**A crystal with a set density among crystals of space group I-42m that contain oxygen**

Looking among 12 crystals of space group I-42m that contain oxygen for a density of 6.593 g/cm³ within 0.200 g/cm³. Density is calculated for one candidate at a time, with LDA in SIESTA. The candidates, with mean atomic mass as already known:

```
candidate	mean atomic mass (u)
SrZrAl2O6	32.9
CaZr2PbO6	52.6
KScNb2O6	36.6
TiSn3O8	44.3
KNb2BiO6	53.0
CaZn3O4	37.5
SrHf2PbO6	74.8
VAu4O4	100.3
Pd4Se3O	84.8
CaAg2GeO4	49.1
CaTi2PbO6	43.9
KYNb2O6	41.0
```

The choice is guided by earlier results for crystals of space group I-42m that contain oxygen: where the mean atomic mass is higher, the density is mostly higher.

1. First candidate: CaZn3O4, density 4.976 g/cm³.
2. That is too low, so the next candidate has a higher mean atomic mass: KNb2BiO6, with 53.0 u. It gives 6.969 g/cm³.
3. The last two results, joined by a straight line, reach the target at a mean atomic mass of approximately 50.1 u. The next candidate is therefore CaAg2GeO4 (49.1 u), giving 5.573 g/cm³.
4. The result is too low, so CaZr2PbO6 follows, its mean atomic mass higher at 52.6 u. Result 6.649 g/cm³.

It is within tolerance, so this is the crystal sought.